We search 13 crystals of three elements for a minimum direct gap of 3.081 eV, within 0.080 eV, calculating one candidate after another with LDA (VWN) as implemented in FLEUR MaX-R8.1. The structures used here come from a prior relaxation with HSE06.

The candidates and their known mean atomic mass are as follows.

\begin{tabular}{lr}
\hline
candidate & mean atomic mass (u) \\
\hline
CaSiO3 (cubic perovskite) & 23.23 \\
SnPb6Te7 (R-3m) & 161.08 \\
TaAgO3 (cubic perovskite) & 67.36 \\
Bi2SeO2 (I4/mmm) & 105.79 \\
LuAuO2 (P6\_3/mmc) & 100.98 \\
ScInS2 (R3m) & 55.97 \\
NaTaO3 (cubic perovskite) & 50.39 \\
MgSiAs2 (I-42d) & 50.56 \\
LiTaO3 (cubic perovskite) & 47.18 \\
SrSnO3 (cubic perovskite) & 50.87 \\
YInS2 (R3m) & 66.96 \\
V2Zn2O7 (C2/m) & 31.33 \\
KNbO3 (P4mm) & 36.00 \\
\hline
\end{tabular}

The choice is guided by earlier results for crystals of three elements: those whose mean atomic mass is higher mostly have a minimum direct gap that is smaller.

1. We begin with YInS2, whose minimum direct gap comes out as 1.883 eV.
2. The last result is too low, which points to a crystal with a lower mean atomic mass. For CaSiO3, with 23.23 u, we get 4.981 eV.
3. A straight line through the last two results puts the target at a mean atomic mass of about 50.05 u. Of the remaining candidates, NaTaO3 (50.39 u) comes closest, and it gives 2.958 eV.
4. The last two results, joined by a straight line, suggest a mean atomic mass of about 48.74 u. The closest remaining match is LiTaO3, with 47.18 u, giving 3.036 eV.

This is the crystal we were looking for, so the search stops here.